Finding a crystal with a set formation energy among crystals that contain tungsten

Which of these 9 crystals that contain tungsten has a formation energy of 0.1742 eV/atom, to within 0.0300 eV/atom? We work through them one at a time with PBE in CP2K. The table below lists the mean nearest-neighbour distance of each candidate, taken from earlier calculations.

```
candidate           mean nearest-neighbour distance (Å)
VWN2 (Pmm2)                                      2.1257
Hf2W3Si10 (C2/m)                                 2.6306
AlFe2W (I4/mmm)                                  2.5469
Ta2Nb2WB5 (R-3m)                                 2.2810
AlW3 (Fm-3m)                                     2.7311
TiAl2Ni2W (Imm2)                                 2.5387
WS3 (ReO3 type)                                  2.3347
CrReW2O12 (I4/mmm)                               1.8521
W2MoS6O3 (Cmmm)                                  2.1269
```

Earlier results tell us that for crystals that contain tungsten, the formation energy is mostly higher when the mean nearest-neighbour distance is larger. That guides the choice here.

Our first calculation is for CrReW2O12: -1.8420 eV/atom. Below target, so we go to AlW3, whose mean nearest-neighbour distance is larger at 2.7311 Å. Result: 0.1640 eV/atom. This is within the tolerance, so the search ends with this crystal after two runs.